Using CP2K 2026.2 with PBE+D3, we calculate the band gap of one candidate at a time until one of the 9 crystals of space group P3m1 comes within 0.02 eV of 0.40 eV. For each candidate, the volume per atom is known from previous calculations. We list these values first.

```
candidate     volume per atom (Å³)
Al2In4Sb3As3                30.396
AlB2AsP2                    15.142
Al2In4Sb3P3                 28.829
Al2In4Sb3N3                 22.895
AlGaSbAs                    26.637
GaInP2                      23.303
Ga2InP3                     22.377
SiSn3                       32.076
Ga3As2P                     22.467
```

Earlier results for crystals of space group P3m1 show that those with a larger volume per atom mostly have a smaller band gap. We use this to guide the choice.

Our first calculation is for AlGaSbAs, with a result of 0.00 eV. We fell short, so next comes Ga2InP3, whose volume per atom of 22.377 Å³ is smaller. Its result is 0.80 eV. Fitting a straight line through the last two points, we aim for a volume per atom of about 24.507 Å³. That leads us to GaInP2 (23.303 Å³), which gives 0.52 eV. After three runs, the search ends without a match. The results so far, together with the rule that guided the search, place the wanted crystal at a volume per atom between 23.303 Å³ and 26.637 Å³, but none of the untried candidates falls in that range. The closest result was that of GaInP2, at 0.52 eV.